The question here is which biaxial strain in the (001) plane gives Fe2CoPd (P4/mmm) a volume per atom of 12.38 Å³, within 0.02 Å³, and we settled it with PBE calculations in VASP. The available runs are restricted to -3.6, -2.4, -1.2 and 0 %, and intermediate settings were not computed.

The search began at 0 %, where the value is 12.69 Å³. Given that stretching a crystal usually gives it more volume, a value that is too high points toward −1.2 %, and the run there gave 12.58 Å³. By a linear estimate from the last two results the target lies near −3.4 %, so the next run was at −3.6 %, the closest available, giving 12.37 Å³. With this the target of 12.38 Å³ is met within the tolerance, and the search is complete.